## Volume per atom of AuPd (R-3m) as a function of biaxial strain in the (10-10) plane

Below, the biaxial strain in the (10-10) plane is varied for AuPd (R-3m) until its volume per atom lies within 0.008 Å³ of 15.641 Å³. The calculations were done in UPET 0.3.1 with PET-OMAD-S. Keep in mind that runs exist for -1.5, -1, -0.5 and 0 % only.

Starting at 0 %, we obtain 15.691 Å³.

The value so far is too high. Since stretching a crystal usually gives it more volume, the next run moves to −0.5 %, which gives 15.639 Å³.

This is within tolerance: 15.639 Å³ at −0.5 %. The search took two runs.